How the transverse strain of BaTiO3 (R3m) responds to strain along [0001] under uniaxial stress

This search looks for the strain along [0001] under uniaxial stress that brings the transverse strain of BaTiO3 (R3m) to -0.189 %. A deviation of up to 0.020 % is accepted. All runs use PBEsol in GPAW. Calculations could be carried out at -1.6, -0.8, +0.8 and +1.6 % and at no other settings.

We begin at -0.8 %. The result is 0.106 %. The value obtained so far is too high. Since a crystal that is stretched in one direction usually shrinks across it, the search moves to +1.6 %. This run gives -0.179 %. This is close enough to the target value of -0.189 %. The search therefore ends.